# Finding the share of Ga replaced by In that gives AlGaAsP (R3m) a chosen lattice parameter b

Runs with PBEsol in ABINIT are used to find the share of Ga replaced by In that brings the lattice parameter b of AlGaAsP (R3m) to 3.9593 Å, within 0.0100 Å. Calculations are available only at 0, 33.3, 66.7 and 100 %.

At 100 %, the first run gives 4.0890 Å. At the first setting, which lies at one end of those available, the value is too high. It follows that the next candidate is 33.3 %. This run gives 3.9849 Å. The last step went the right way but not far enough, so the next run is at 0 %. It gives 3.9325 Å. The search ends without a match. Settings 0 % and 33.3 % are neighbours whose results enclose 3.9593 Å, yet both miss the tolerance. The best available is 33.3 % (3.9849 Å), and interpolating between the two gives about 17 %.